The question in this part is which of 14 crystals of three elements has a transverse speed of sound of 3.89 km/s, within 0.10 km/s, where the transverse speed of sound is calculated for one candidate at a time with PET-OMat-S in UPET. The table below lists the known mean atomic mass of all the candidates.

| candidate | structure | mean atomic mass (u) |
|---|---|---|
| Zn3Te2Se | C222 | 88 |
| AlBO3 | R-3c | 17 |
| Ti2CuIr | P4/mmm | 88 |
| NaInS2 | I-42d | 50 |
| CdNi2O4 | I4_1/a | 42 |
| Sc3GaN4 | P4/mmm | 33 |
| GaIn3S6 | R3 | 61 |
| FeCoPt2 | R-3m | 126 |
| TiNbN | P3m1 | 52 |
| Mg5Te4S | R3m | 66 |
| PdPtSi | P-62m | 110 |
| LaPtBi | half-Heusler | 181 |
| Si6SnC | R3m | 37 |
| TaCrN2 | P-6m2 | 65 |

The choice of candidates was guided by earlier results for crystals of three elements, which show that those with a higher mean atomic mass mostly have a lower transverse speed of sound.

1. The search begins with PdPtSi, for which the calculation gives 2.05 km/s.
2. The value is below the target, so the search moves to a candidate with a lower mean atomic mass. This is NaInS2, whose mean atomic mass is 50 u, and it gives 1.80 km/s.
3. This does not fit the rule of thumb, since the result for NaInS2 is further from the target, which means that more than the mean atomic mass is involved, and the search continues. Because the last result is too low, AlBO3 was taken next, as its mean atomic mass of 17 u is lower, and the calculation gives 5.99 km/s.
4. According to a straight line through the last two results, a mean atomic mass of about 34 u should meet the target. The closest of the remaining crystals is Sc3GaN4, with 33 u, which gives 5.29 km/s.
5. As this is too high, a crystal with a higher mean atomic mass was needed, so CdNi2O4 (mean atomic mass of 42 u) came next and gave 2.53 km/s.
6. Because the last result is too low, Si6SnC was taken next, as its mean atomic mass of 37 u is lower, and the calculation gives 3.96 km/s.

This value is sufficiently close to the target, so this crystal is the one the search was aiming for.